This search looked for a crystal among 9 crystals of space group Pmm2 with a band gap of 1.5 eV, within 0.2 eV. The band gap was computed one candidate at a time, with r2SCAN in the unnamed code. The following table gives the volume per atom of the candidates, which had been calculated earlier.

```
candidate  volume per atom (Å³)
ZrSi3O8                    9.66
HfSi3O8                    9.72
GeSn3O8                   11.32
TiSi3O8                   10.35
GaAl3N4                   10.66
Si3Ge                     20.73
GaIn3P4                   24.29
BaNb                      27.29
HfTi3O8                   11.07
```

The choice was guided by earlier results for crystals of space group Pmm2, in which a larger volume per atom was mostly found together with a smaller band gap.

The first candidate was Si3Ge, with a calculated band gap of 0.4 eV. The value was too low. The next candidate therefore had a smaller volume per atom: GeSn3O8, with 11.32 Å³, which gave 1.5 eV. This was the crystal that was being looked for, so the search ended.